# The mean nearest-neighbour distance of In2Se2S (P3m1) as a function of pressure

We seek the pressure that brings the mean nearest-neighbour distance of In2Se2S (P3m1) to 2.6183 Å. The tolerance is 0.0020 Å. Calculations use PBE+D3(BJ) in Quantum ESPRESSO. Calculations are available only at 0, 1.5, 3 and 6 GPa.

The search begins at 0 GPa, with a result of 2.6629 Å. Because pressure usually brings the atoms closer together, a result that is too high points to 3 GPa. That setting gives 2.6399 Å.

Drawing a straight line through the last two results points to about 5.8 GPa. At the nearest setting, 6 GPa, the result is 2.6176 Å. This is within the tolerance of the target, so the search stops.

The table below lists all runs in the order in which they were made.

| pressure (GPa) | mean nearest-neighbour distance (Å) |
|---|---|
| 0 | 2.6629 |
| 3 | 2.6399 |
| 6 | 2.6176 |